Calculations with EAM in LAMMPS are made for one candidate at a time, to find which of 10 crystals that contain copper has a Debye temperature of 421.6 K within 7.0 K. The volume per atom of each candidate is known from earlier calculations and is listed below.

```
candidate          volume per atom (Å³)
Co3NiCu2 (C2/m)                  11.295
FeCo2Ni4Cu (Pmm2)                11.157
CoNiCu2 (Pmmm)                   11.384
CoCu (C2/m)                      11.480
CoNiCu (P3m1)                    11.260
NiCu9Pt2 (Cmmm)                  11.662
Co5Cu3 (R-3m)                    11.357
Fe5Cu3 (I4/mmm)                  11.963
Cu2AgPt (C2/m)                   13.655
AlCu2Pt (P-3m1)                  13.208
```

Earlier results for crystals that contain copper show that a larger volume per atom mostly goes with a lower Debye temperature. This is used to guide the choice.

As the first candidate, CoCu is calculated, and its Debye temperature comes out as 386.5 K.

Too low a value is obtained, so the search moves to a smaller volume per atom. For FeCo2Ni4Cu, with 11.157 Å³, the result is 419.3 K.

The crystal sought is thus found after two runs.